### Search over biaxial strain in the (001) plane for a target mean nearest-neighbour distance in MnFeNi5Pd (P4/mmm)

This entry tracks a search over biaxial strain in the (001) plane for MnFeNi5Pd (P4/mmm). The target is a mean nearest-neighbour distance of 2.4729 Å within 0.0010 Å, and each run uses PBEsol in VASP. Available settings for the runs: -2.25, -1.5, -0.75 and 0 %, and no others.

First run at 0 %: 2.4967 Å. Because stretching a crystal usually moves its atoms apart, a value that is too high means stepping toward -0.75 %. Result: 2.4927 Å. Not far enough yet. Continuing to -2.25 % yields 2.4730 Å. Close enough to 2.4729 Å. Done after three runs.